## What biaxial strain in the (0001) plane gives WMoSeS3 (P3m1) the wanted strain normal to the plane

Target for WMoSeS3 (P3m1): a strain normal to the plane of −0.95 %, within 0.10 %. I vary the biaxial strain in the (0001) plane and calculate each setting with PBE+D3(BJ) in GPAW. The settings available to me are -3, -1.5, +1.5 and +3 %, and no others.

First run at −1.5 %: 0.53 %.
The last result is too high, and a crystal that is stretched in a plane usually gets thinner across it. I therefore chose +3 % as the next setting. Result: −1.00 %.
+3 % meets the target: −1.00 %, after two runs.